For PtS (P4_2/mmc), the Poisson's ratio should be 0.408, within 0.001. Which biaxial strain in the (001) plane gives this? PBEsol calculations in Quantum ESPRESSO are used to find out. The available settings are -3, -2, -1 and 0 %, and no others.

At 0 %, the first run gives 0.395. The first run sat at an end of the range. Its value was too low. So only the settings on one side are left. We try −2 % next and get 0.404. A linear estimate from the last two runs gives about −2.9 %. The closest setting we can use is −3 %. The result is 0.408. This is within the tolerance of the target value. We stop here after three runs.